Using PBEsol in the unnamed plane-wave code, we look for the share of Mg replaced by Zn at which the lattice parameter a of MgCN2 (R-3m) equals 3.229 Å to within 0.002 Å. Keep in mind that calculations are available only at 0, 33.3, 66.7 and 100 %, so the answer has to be one of these settings.

A first run at 66.7 % gives 3.234 Å. This is too high, and one run does not tell us which way to go. A second run at 33.3 % gives 3.246 Å.

The direction was wrong. On the other side, at 100 %, we find 3.223 Å. The search ends without a match. The neighbouring settings 66.7 % and 100 % give results on either side of 3.229 Å, and both fall outside the tolerance. Of the two, 66.7 % comes closest, at 3.234 Å. Interpolating linearly between them puts the target at about 82 %.

The following table gathers every run from the steps above, in the order they were made.

```
share replaced (%),a (Å)
66.7,3.234
33.3,3.246
100,3.223
```